Finding the biaxial strain in the (001) plane that gives AsPO4 (Pnma) a set maximum zone-centre phonon frequency without LO shift

The question is which biaxial strain in the (001) plane brings the maximum zone-centre phonon frequency without LO shift of AsPO4 (Pnma) to 1204 cm⁻¹, within 1 cm⁻¹. Each run uses PBE+D3(BJ) in the unnamed code. Runs can be made at -2.4, -1.6, -0.8 and 0 % and at no other settings.

At 0 %, the result is 1218 cm⁻¹.

The first run used the extreme setting and gave a value that is too high, so only settings on one side remain. The next is -0.8 %, which gives 1213 cm⁻¹.

The last two runs, joined by a straight line, point to about -2.24 %. -2.4 % is the closest available and gives 1204 cm⁻¹.

That meets the target of 1204 cm⁻¹ within tolerance. The search stops here, after three runs.